**Finding the biaxial strain in the (10-10) plane that sets the minimum direct gap of ZnGaTlO4 (R3m)**

Which biaxial strain in the (10-10) plane brings the minimum direct gap of ZnGaTlO4 (R3m) to 0.346 eV within 0.006 eV? Runs with PBEsol in VASP 6.6.1 answer this. The available settings are 0, +0.75, +1.5 and +2.25 %. No other settings can be run.

A first calculation at 0 % returns 0.391 eV.

After a first run at the end of the range that came out too high, only one direction is left. +0.75 % gives 0.346 eV.

The value is close enough. The search ends after two runs.